**Finding the strain along [110] under uniaxial stress that gives LiZnAs (half-Heusler) the wanted phonon-limited hole mobility at 300 K along the stress**

Target for LiZnAs (half-Heusler): a phonon-limited hole mobility at 300 K along the stress of 154.0 cm²/(V s), within 6.0 cm²/(V s). I change the strain along [110] under uniaxial stress and calculate each setting with r2SCAN in VASP. Mobilities combine HSE06 bands (VASP) with GGA electron–phonon couplings (Quantum ESPRESSO). I can only run the calculations at -2, -1, 0, +1 and +2 %.

I started at 0 % and got 204.7 cm²/(V s). That is too high, and one run does not tell me which way to go, so I made a second run at -1 %. It gives 336.0 cm²/(V s). The last step went the wrong way, so I went to +2 %, on the other side. It gives 140.7 cm²/(V s). The results at 0 % and +2 % bracket the target. I ran +1 % between them and got 154.7 cm²/(V s). That matches 154.0 cm²/(V s) within tolerance. Done. Between the runs, an interpolation puts exactly 154.0 cm²/(V s) at about +1.05 %.